Question: which of 12 crystals with the cubic perovskite structure has a minimum direct gap of 3.58 eV, within 0.20 eV? The minimum direct gap is calculated with LAK in VASP 6.6.1, one candidate at a time. From earlier calculations, the candidates have the following formation energies:

| candidate | formation energy (eV/atom) |
|---|---|
| KCdCl3 | -1.804 |
| SrZrO3 | -3.613 |
| CsPbBr3 | -1.662 |
| CsPbF3 | -2.897 |
| KCaCl3 | -2.574 |
| PbZrO3 | -2.806 |
| CsSrH3 | -0.514 |
| KMgF3 | -3.691 |
| SnPbO3 | -1.731 |
| KHgCl3 | -1.311 |
| CsMgF3 | -3.555 |
| MgAgF3 | -2.965 |

For crystals with the cubic perovskite structure, earlier results suggest that the minimum direct gap is mostly smaller where the formation energy is higher, so the choice follows the formation energy.

Starting with KHgCl3, the calculated minimum direct gap is 1.62 eV. Since the result falls short of the target, the next candidate is chosen with a lower formation energy. This is KCaCl3, with a formation energy of -2.574 eV/atom, and its calculation yields 5.69 eV. A straight line through the last two results puts the target at a formation energy of about -1.919 eV/atom. Of those left, KCdCl3 comes nearest (-1.804 eV/atom) and gives 3.61 eV. With this result the search has found its crystal, after three runs.